Calculations with LAK in VASP search 11 crystals that contain nitrogen for an effective hole mass of 0.432 mₑ, within 0.010 mₑ, one candidate at a time. The structures we use had previously been relaxed with a different method, r2SCAN. For each candidate, earlier calculations already provide the minimum direct gap. The following table summarises these values.

<table>
<tr><th>candidate</th><th>minimum direct gap (eV)</th></tr>
<tr><td>Ga2InBN4 (P3m1)</td><td>1.527</td></tr>
<tr><td>Al3In2B3N8 (Pm)</td><td>2.688</td></tr>
<tr><td>AlGaIn4N6 (Cm)</td><td>1.144</td></tr>
<tr><td>YSc4InN6 (Cm)</td><td>1.184</td></tr>
<tr><td>B4PN3 (Cm)</td><td>1.641</td></tr>
<tr><td>Al2GaN3 (C222)</td><td>4.267</td></tr>
<tr><td>Sc4InN5 (R-3m)</td><td>2.005</td></tr>
<tr><td>Sc4InN5 (I4/m)</td><td>2.023</td></tr>
<tr><td>GaAlN2 (Cm)</td><td>3.914</td></tr>
<tr><td>Al2GaIn5N8 (Cm)</td><td>1.245</td></tr>
<tr><td>Al5GaN6 (Amm2)</td><td>3.892</td></tr>
</table>

For crystals that contain nitrogen, earlier results link a larger minimum direct gap to a larger effective hole mass in most cases, and the search relies on this link.

The first candidate is GaAlN2, and its effective hole mass is 0.691 mₑ. That is too high, so the next candidate has a smaller minimum direct gap: Ga2InBN4, at 1.527 eV. It gives 0.552 mₑ. Too high, so we pick a crystal with a smaller minimum direct gap. The choice is AlGaIn4N6, at 1.144 eV, which gives 0.360 mₑ. The linear estimate from the two latest results points to a minimum direct gap near 1.288 eV. The closest remaining candidate is Al2GaIn5N8, at 1.245 eV, which yields 0.460 mₑ. The value lies above the target, and YSc4InN6, with a smaller minimum direct gap of 1.184 eV, comes next. The calculation yields 0.434 mₑ. The search therefore ends with this crystal, after five runs.